For TaWMoP3 (Cm), the question was at which biaxial strain in the (100) plane its mean nearest-neighbour distance would equal 2.441 Å, within 0.002 Å. It was answered with PBE calculations run in VASP 6.6.1. The settings open to the runs were limited to -3, -2, -1 and 0 %.

The first calculation was done at 0 % and gave 2.469 Å. At this point the result was too high. It is known that stretching a crystal usually moves its atoms apart, so the search moved to −2 %. This gave 2.441 Å. Since this lay within the tolerance, the search was complete.